## Finding the biaxial strain in the (0001) plane that gives AlIn2N3 (P3m1) the wanted minimum direct gap

At which biaxial strain in the (0001) plane does the minimum direct gap of AlIn2N3 (P3m1) reach 0.334 eV, within 0.005 eV? I ran PBE calculations in VASP 6.6.1 to find out. For this check, the available settings are -2, -1, 0, +1 and +2 %, so the answer has to come from one of those.

The first calculation, at 0 %, gives 0.297 eV.

That's too low, and one run doesn't show which way to go, so the next is at +2 %. It gives 0.332 eV.

This one is inside the tolerance, and the search ends with two runs.